### The strain along [100] under uniaxial stress at which GaInN2 (Cm) attains a chosen transverse strain

Using CP2K with PBE, we looked for the strain along [100] under uniaxial stress at which GaInN2 (Cm) attains a transverse strain of −0.41 %, accepting results within 0.04 %. Runs are available at -1.6, -0.8, +0.8 and +1.6 % and at no other settings.

Beginning at −1.6 %, we find 0.44 %. The value so far is too high. Since a crystal that is stretched in one direction usually shrinks across it, the next run moved to −0.8 %, which gave 0.22 %.

From a straight line through the last pair of results, the target should be reached near +1.49 %. The nearest setting available to us is +1.6 %, and it yields −0.43 %. This is within the tolerance of the target value, so the search ends here after three runs.

The following table brings together each of these runs in the order they were made.

```json
[
  {"strain (%)": -1.6, "transverse strain (%)": 0.44},
  {"strain (%)": -0.8, "transverse strain (%)": 0.22},
  {"strain (%)": 1.6, "transverse strain (%)": -0.43}
]
```